**Finding the biaxial strain in the (110) plane that gives CsCl (CsCl type) the wanted volume per atom**

Using LDA in ABINIT, we look for the biaxial strain in the (110) plane at which CsCl (CsCl type) reaches a volume per atom of 31.20 Å³, allowing 0.09 Å³ either way. The available settings are -4.5, -3, -1.5 and 0 %, and no others can be run.

Starting at -4.5 %, we get 29.39 Å³. We know that stretching a crystal usually gives it more volume. With the current value too low, that points toward -3 %, which comes out at 30.02 Å³. From a straight line through the last two points, the target should be at roughly -0.2 %. At 0 %, the nearest setting, we get 31.24 Å³. With that, the result is inside the tolerance and no further runs are needed.